**Finding the biaxial strain in the (010) plane at which GaInSbAs (Cm) reaches a set density**

For GaInSbAs (Cm), find the biaxial strain in the (010) plane at which the density comes to 5.208 g/cm³ within 0.020 g/cm³. Each run is a calculation with PBE in VASP. Runs can be done only at 0, +1, +2 and +3 %.

The first run, at 0 %, gives 5.309 g/cm³. Known from physics: stretching a crystal usually lowers its density. With the current value too high, the search moves to +2 % and obtains 5.159 g/cm³. Next comes +1 %, the available setting nearest to +1.3 %, where a straight line through the last two runs reaches the target. It gives 5.235 g/cm³. The target of 5.208 g/cm³ lies between the results for +1 % and +2 %, which are neighbouring settings, but neither result is within the tolerance. The closest is +1 %, with 5.235 g/cm³. A straight line between the two results reaches the target at about +1.4 %.